I look for the share of Hf replaced by Ti at which the density of HfO2 (P4_2/nmc) comes to 8.7 g/cm³, within 0.3 g/cm³, using SevenNet-l3i5 in SevenNet. I could only run the calculations at 0, 25, 50, 75 and 100 %.

My first run is at 75 % and yields 6.0 g/cm³.

The result lies below the target, but the direction is not yet clear from one run, so I try 100 %. That gives 4.4 g/cm³.

A straight line through the last two runs reaches the target at about 33 %. The nearest available setting is 25 %, which gives 8.9 g/cm³.

That is close enough to the target of 8.7 g/cm³, and the search ends here.